Si3N4 (P6_3/m): finding the biaxial strain in the (10-10) plane for a given strain normal to the plane

Which biaxial strain in the (10-10) plane gives Si3N4 (P6_3/m) a strain normal to the plane of 1.41 %, within 0.10 %? Runs with PBEsol in VASP settle this. We may carry out runs at -2, -1, +1 and +2 % and at no intermediate or additional settings.

Starting at -1 %, the calculation gives 0.74 %.

The value so far is too low. Since a crystal that is stretched in a plane usually gets thinner across it, the next setting to try is -2 %, which gives 1.48 %.

That is close enough to the target, so we stop here.

Interpolation between the runs puts the exact value of 1.41 % at about -1.91 %.